Question: which of 12 films that contain phosphorus has an ionisation energy of 5.580 eV, within 0.030 eV? The ionisation energy is calculated for one candidate at a time, with LDA in CP2K. All calculations start from structures relaxed with PBE.

From previous calculations, the band gap of each candidate is listed below.

```
candidate          crystal structure                   film  band gap (eV)
AlTlAsP(010)                      Pm                 10.4 Å          0.807
Al2AsP(11-20)                    R3m                  9.9 Å          0.858
Al2Ga2PN3(11-20)                P3m1                  5.0 Å          1.098
In3AsP2(11-20)                  P3m1                  8.5 Å          0.969
BP(10-10)                   wurtzite                 13.8 Å          0.506
P2Te3(010)                      Pnma                  5.8 Å          0.315
Al2Ga2AsP3(11-20)                R3m                  7.9 Å          1.221
Ga5AsP4(100)                    Imm2                  7.9 Å          1.155
In5AsP4(100)                   I-4m2                  8.5 Å          0.970
K2Pb2SbP(11-20)                 P3m1                  8.9 Å          0.380
Ga2In3As4P(100)                 Imm2                  6.3 Å          0.328
Al2Ga4Sb4AsP(010)                  –  9 Å, P at the surface          0.595
```

Among films that contain phosphorus, a larger band gap mostly goes with a higher ionisation energy, according to earlier results. The choice follows this.

Run 1 is BP(10-10). Result: 5.203 eV.

The result lies below the target. The next candidate therefore has a larger band gap: Al2AsP(11-20), at 0.858 eV, which gives 5.572 eV.

This is the crystal that was looked for, so the search stops here.